Reaching a set Fermi velocity in Cd (hcp) by changing the pressure

The question is at which pressure the Fermi velocity of Cd (hcp) reaches 14.0 ×10⁵ m/s, within 0.1 ×10⁵ m/s. We answer it with PBEsol calculations in GPAW. The settings we can actually compute are 0, 2, 4 and 6 GPa, and no others.

The first calculation is at 6 GPa, and it gives 14.7 ×10⁵ m/s.

The first run used an end of the available range and gave a value above the target. Only settings on one side remain, so 2 GPa is run next. It gives 14.1 ×10⁵ m/s.

That is inside the tolerance. No further runs are needed.